The aim is to find which of 12 crystals that contain arsenic has a longitudinal speed of sound of 4.091 km/s, within 0.060 km/s. The longitudinal speed of sound is calculated for one candidate at a time with PET-OMAD-S in UPET. Values of volume per atom from earlier calculations are available for all candidates and are given below.

<table>
<tr><th>candidate</th><th>structure</th><th>volume per atom (Å³)</th></tr>
<tr><td>Ca6AsPCl6</td><td>P4/mmm</td><td>25.811</td></tr>
<tr><td>Al2In2SbAs3</td><td>Fmm2</td><td>26.874</td></tr>
<tr><td>Ga4In2Sb3AsP2</td><td>P1</td><td>26.249</td></tr>
<tr><td>Mg3As2</td><td>P-3m1</td><td>20.982</td></tr>
<tr><td>In4SbAsP2</td><td>I-42m</td><td>28.201</td></tr>
<tr><td>In6As5P</td><td>P3m1</td><td>27.775</td></tr>
<tr><td>Al3In3As5P</td><td>Cm</td><td>24.915</td></tr>
<tr><td>Al2Ga4As3P3</td><td>C2</td><td>21.448</td></tr>
<tr><td>Al4AsP3</td><td>Amm2</td><td>21.038</td></tr>
<tr><td>ZnGeAs2</td><td>I-42d</td><td>22.433</td></tr>
<tr><td>Al2In3SbAs4</td><td>Cm</td><td>27.200</td></tr>
<tr><td>Al8Sb3As2P3</td><td>Pm</td><td>24.043</td></tr>
</table>

For crystals that contain arsenic, a larger volume per atom has in earlier results usually been accompanied by a lower longitudinal speed of sound. The next candidate was selected accordingly.

The first calculation, for Al2Ga4As3P3, yields a longitudinal speed of sound of 5.479 km/s. The result lies above the target, so Ca6AsPCl6, whose volume per atom is larger at 25.811 Å³, is calculated next. It yields 5.630 km/s. The calculation for Ca6AsPCl6 moved the result away from the target, in contradiction to the rule of thumb. The volume per atom alone does not decide the outcome, and further candidates are calculated. Since the result is too high, In4SbAsP2 is chosen next for its larger volume per atom of 28.201 Å³. Its calculated value is 4.077 km/s. Its value lies within the tolerance, and it is thus the crystal sought.